Using PBE+D4 in CP2K, we calculate the band gap of 12 crystals of three elements in sequence until one reaches 0.4 eV within 0.1 eV. All structures had been relaxed with PBE prior to these calculations.

Each candidate's mean atomic mass, known in advance, is given in the table.

```
candidate	mean atomic mass (u)
CaZn5O6 (P31m)	39
Zn2SeS (P6_3mc)	60
AlIn2N3 (Cmc2_1)	50
Hg3Cl2O2 (P2_1/c)	101
AlGa2As3 (P3m1)	65
Li2CO3 (C2/m)	12
KCu7O4 (C2/m)	46
In2AsP (R3m)	84
ZnHgO2 (Cmmm)	74
AlInO3 (R32)	38
InBP2 (R3m)	47
Zn5Se3S2 (I-4m2)	63
```

Prior data on crystals of three elements link a higher mean atomic mass with a smaller band gap in most cases. This relation directs the search.

The search begins with AlInO3. Its calculated band gap is 2.3 eV.

Too high: the next candidate needs a higher mean atomic mass. AlGa2As3, at 65 u, yields 0.5 eV.

This is the crystal sought, and the search ends after two runs.